The question is which of 12 crystals with the zinc-blende structure has a minimum direct gap of 1.77 eV, within 0.20 eV. The minimum direct gap is calculated with PBE in FLEUR MaX-R8.1, one candidate at a time. Before these calculations, the structures had been relaxed with a different method, LDA. For each candidate the mean atomic mass is already available:

```
candidate  mean atomic mass (u)
ZrC                          52
GaP                          50
BeSe                         44
MgO                          20
ZnO                          41
GaAs                         72
AlSb                         74
SnC                          65
GaN                          42
InP                          73
LiF                          13
ZnS                          49
```

Earlier results for crystals with the zinc-blende structure show that those with a higher mean atomic mass mostly have a smaller minimum direct gap. That is a useful guide when choosing the next candidate.

1. The first candidate is MgO, and its minimum direct gap comes out at 3.80 eV.
2. Too high. A higher mean atomic mass should help, so GaN is next, with a mean atomic mass of 42 u, and it gives 1.93 eV.

So this crystal is the one, found after two runs.